Finding the strain along a shortest lattice vector under uniaxial stress at which W2MoSeS5 (single layer) reaches a target minimum direct gap

Finding the strain along a shortest lattice vector under uniaxial stress at which the minimum direct gap of W2MoSeS5 (single layer) is 1.781 eV, within 0.005 eV, took several PBEsol calculations in GPAW, which I describe below. I should add that I can only run the calculations at -1, -0.5, 0, +0.5 and +1 % and at nothing in between.

The first run, at 0 %, gave 1.748 eV. The value was too low. A single run says nothing about the direction, so the second run went to −0.5 %, where the result was 1.772 eV.

Since the last step helped but did not go far enough, I pushed on to −1 %, where the result was 1.795 eV. No setting reached the target in the end. −1 % and −0.5 % are neighbours among the available settings, and 1.781 eV lies between their results, yet neither result falls within the tolerance. The closer of the two is −0.5 %, with 1.772 eV, and a straight line between them reaches the target at about −0.70 %.